## Finding the share of In replaced by Al that gives GaIn3P4 (Pm) a target shear modulus

At what share of In replaced by Al does GaIn3P4 (Pm) reach a shear modulus of 37.0 GPa, within 0.7 GPa? I worked it out with PBEsol calculations in the unnamed code. I can only run the calculations at 0, 33.3, 66.7 and 100 %, so the answer has to come from one of those settings.

At 100 % the first calculation gives 45.8 GPa.

With the first run placed at one end of the range of settings and its result too high, all remaining candidates lie on a single side. Among them, 66.7 % comes next, and it gives 41.8 GPa.

The straight line through the last two results hits the target around 27 %. The closest setting is 33.3 %, and that gives 38.6 GPa.

That step went the right way but not far enough, so I went further, to 0 %. It gives 35.3 GPa.

Between the neighbouring settings 0 % and 33.3 %, the result crosses 37.0 GPa, yet both miss the tolerance. The best I have is 33.3 %, at 38.6 GPa. If you draw a straight line between the two, it reaches 37.0 GPa at about 17 %.

The table below lists all of these runs in the order I ran them.

```
share replaced (%),shear modulus (GPa)
100,45.8
66.7,41.8
33.3,38.6
0,35.3
```